**Finding a target elastic constant C44 among crystals of space group Fm-3m**

Among 11 crystals of space group Fm-3m, which one has an elastic constant C44 of 68 GPa, within 2 GPa? I find out with PBE calculations in GPAW, one crystal at a time. The table below lists the volume per atom of each candidate, taken from earlier calculations.

```json
[
  {"candidate": "Sr3In", "volume per atom (Å³)": 40.59},
  {"candidate": "Cs2InAgBr6", "volume per atom (Å³)": 35.23},
  {"candidate": "Li3Bi", "volume per atom (Å³)": 19.05},
  {"candidate": "Li3As", "volume per atom (Å³)": 14.57},
  {"candidate": "Rb2CaZnBr6", "volume per atom (Å³)": 33.57},
  {"candidate": "Ba2TiNbO6", "volume per atom (Å³)": 13.55},
  {"candidate": "Li3Sb", "volume per atom (Å³)": 17.64},
  {"candidate": "Sr7Ca", "volume per atom (Å³)": 53.06},
  {"candidate": "Rb2SeBr6", "volume per atom (Å³)": 35.52},
  {"candidate": "Ti3Ta", "volume per atom (Å³)": 17.42},
  {"candidate": "Ba2YNbO6", "volume per atom (Å³)": 15.37}
]
```

For crystals of space group Fm-3m, a larger volume per atom has mostly gone with a lower elastic constant C44 in earlier results, and this guides my choice.

Starting with Ti3Ta, I find 35 GPa.

Since the value is too low, I move to Ba2TiNbO6, whose volume per atom is smaller at 13.55 Å³. The result is 100 GPa.

I draw a straight line through the last two points and read off a volume per atom of about 15.46 Å³. Among those left, Ba2YNbO6 (15.37 Å³) is nearest, and I get 68 GPa.

It matches the target of 68 GPa within the tolerance, so this is the crystal I was looking for.